Using PBE+D3(BJ) in VASP 6.6.1, I searched for the biaxial strain in the (0001) plane at which the calculated mean nearest-neighbour distance of Sb2Te3 (R-3m) equals 3.0353 Å to within 0.0020 Å. Calculations can be carried out only at the following settings: -4.5, -3, -1.5 and 0 %.

The initial calculation at −4.5 % resulted in 2.9973 Å. It is known that stretching a crystal usually moves its atoms apart. As my value so far was too low, I moved to −1.5 %, where the calculation gave 3.0210 Å. A straight line through the last two runs reaches the target at about +0.3 %. The nearest available setting is 0 %, which gave 3.0343 Å. The result agrees with the target within the tolerance, and the search was complete after three runs.